This part looks for the strain along [010] under uniaxial stress that gives Fe6Co5Ni (Pmmm) a uniaxial stress of -0.48 GPa, within 0.10 GPa. All runs use EAM in LAMMPS 22 Jul 2025. We can only run the calculation at -1.6, -0.8, +0.8 and +1.6 %.

The first run, at -1.6 %, gives -1.03 GPa.

So far the result is too low. We know that more stretching needs more tensile stress, and that points the search toward -0.8 %. The run with -0.8 % gave -0.52 GPa.

That is inside the tolerance for a target of -0.48 GPa, so we stop after two runs.